Candidates are 9 crystals that contain neodymium. Want maximum atomic spin moment at 3.261 μB, within 0.030 μB. PBE in FLEUR, one at a time.

Known from earlier runs: the density of states near the Fermi level of each candidate. See the table.

| candidate | structure | DOS within 0.2 eV of the Fermi level (states/eV per atom) |
|---|---|---|
| LaNdBi2 | R-3m | 4.424 |
| Ca2NdIn | Heusler | 4.770 |
| NdNiO3 | cubic perovskite | 1.663 |
| NdAlSi | I4_1md | 5.206 |
| NdFeO3 | cubic perovskite | 1.621 |
| NdGaO3 | cubic perovskite | 3.153 |
| NdS | rock salt | 7.215 |
| Sr2NdIn | Heusler | 4.946 |
| Ba2NdIn | Heusler | 5.178 |

Among crystals that contain neodymium, earlier results link a higher density of states near the Fermi level to a larger maximum atomic spin moment in most cases. The choice follows this.

Run 1 is NdS. Its maximum atomic spin moment comes out at 3.462 μB. The value is too high. With a lower density of states near the Fermi level of 5.206 states/eV per atom, NdAlSi is next and gives 3.277 μB. This is the one. We stop here.